Target band gap: a search over crystals of space group P3m1

We search 11 crystals of space group P3m1 for a band gap of 0.349 eV, within 0.070 eV. Each candidate is calculated in turn with rVV10 in the unnamed code.

Earlier calculations provide the formation energy for all candidates. They are listed here.

| candidate | formation energy (eV/atom) |
|---|---|
| Ge2Te5SeC | 0.456 |
| Sn3I5Br | -0.911 |
| Si4Se7S | -0.272 |
| MgSiGe2O5 | -1.648 |
| Ge3I5Br | -0.744 |
| HfSnSe2S2 | -0.932 |
| Sn2Te5SeC | 0.370 |
| Ta2W2TeSe4S3 | -0.647 |
| AsTeI | -0.306 |
| AlBAsN | 0.007 |
| Pb3I5Br | -1.019 |

Earlier data on crystals of space group P3m1 show a trend. A higher formation energy mostly comes with a smaller band gap.

AsTeI is calculated first. The band gap is 0.882 eV. The result exceeds the target. We move to AlBAsN, with a higher formation energy of 0.007 eV/atom, and get 0.000 eV. From a straight line through the last two points, the target lies near a formation energy of -0.117 eV/atom. We take Si4Se7S, at -0.272 eV/atom, and get 0.331 eV. This meets the target of 0.349 eV. The search ends here.